The question: at which biaxial strain in the (100) plane does the density of Zn2SeS (P-4m2) reach 4.74 g/cm³, within 0.01 g/cm³? Calculations with Stillinger-Weber in LAMMPS answer it. Runs are available only at -1.5, 0, +1.5 and +3 %.

The first run, at 0 %, gives 4.67 g/cm³. At this point the value is too low. A known fact helps here: stretching a crystal usually lowers its density. It points the search toward -1.5 %. The value for -1.5 % is 4.74 g/cm³. This meets the target within the tolerance. The search took two runs.